Crystals that contain tantalum screened for a prescribed density of states near the Fermi level

The aim is to identify which of 12 crystals that contain tantalum has a density of states near the Fermi level of 0.333 states/eV per atom within 0.020 states/eV per atom. Candidates are calculated one after another with WC in FLEUR MaX-R8.1. The geometries are those obtained from an earlier relaxation with PBE. Before the search, the mean atomic mass of each candidate is already available, as shown in the following table.

| candidate | mean atomic mass (u) |
|---|---|
| Ta2VC3 (P-3m1) | 74.81 |
| Li2TaZnO4 (P-6m2) | 40.53 |
| Ta2Si (I4/mcm) | 129.99 |
| Ti2TaVSi4 (Pmmm) | 55.00 |
| TaMoC2 (P4/mmm) | 75.23 |
| TaZnO3 (cubic perovskite) | 58.87 |
| TaMoB2 (R-3m) | 74.63 |
| TaWC2 (P4/mmm) | 97.20 |
| TaRe2Mo (P2/m) | 162.33 |
| TaNbB2 (R-3m) | 73.87 |
| TaCo3 (Cu3Au type) | 89.44 |
| TaNb2P3 (Immm) | 76.61 |

Among crystals that contain tantalum, earlier results show that the density of states near the Fermi level is mostly higher where the mean atomic mass is higher. The candidates are chosen with this in mind.

A first calculation is made for Li2TaZnO4, yielding 0.082 states/eV per atom. This result is below the target, so a crystal with a higher mean atomic mass is taken next: TaMoB2, whose mean atomic mass is 74.63 u. It gives 0.327 states/eV per atom. This crystal is therefore accepted as the one looked for, and the search is concluded.